Matching a wanted shear modulus within a set of crystals of two elements

We now ask which of 13 crystals of two elements has a shear modulus of 71 GPa, within 2 GPa. The shear modulus is calculated with rev-vdW-DF2 in CP2K, one candidate at a time.

For reference, we list the formation energy of each candidate. These values come from earlier calculations.

| candidate | formation energy (eV/atom) |
|---|---|
| SnC3 (P-4m2) | 1.5461 |
| NaF (rock salt) | −2.8049 |
| PtAs2 (Pa-3) | −0.4594 |
| TiS2 (CdI2 type) | −1.4785 |
| RuBi2 (Pnnm) | 0.2062 |
| WAs2 (I4/mcm) | 0.1865 |
| ScCd (CsCl type) | −0.3066 |
| InTe (P6_3/mmc) | −0.3977 |
| InN (wurtzite) | −0.0227 |
| LaSn3 (Cu3Au type) | −0.5485 |
| RuSb2 (Pnnm) | −0.0914 |
| Al3Rh (Cu3Au type) | −0.4224 |
| RuS2 (P6_3/mmc) | −0.3243 |

To choose among the candidates, we use a trend seen in earlier results for crystals of two elements: those with a higher formation energy mostly show a higher shear modulus.

1. The first candidate is Al3Rh, and its shear modulus comes out as 43 GPa.
2. That lies below the target, so we look for a higher formation energy. The choice is WAs2, whose formation energy is 0.1865 eV/atom, and the result is 71 GPa.

With this, the target of 71 GPa is met, and the search among the crystals ends.